Mg2OsH6 (Fm-3m): volume per atom as controlled by biaxial strain in the (111) plane

The aim is to find the biaxial strain in the (111) plane at which Mg2OsH6 (Fm-3m) has a volume per atom of 8.102 Å³ (tolerance 0.020 Å³). Calculations were run with PW91 in GPAW 26.7.0. The available settings are limited to -1, 0, +1 and +2 %.

The search begins at 0 %, which yields 8.223 Å³. The value so far is too high. Since stretching a crystal usually gives it more volume, the next run used −1 %, which gave 8.106 Å³. The result falls within the tolerance, which completes the search.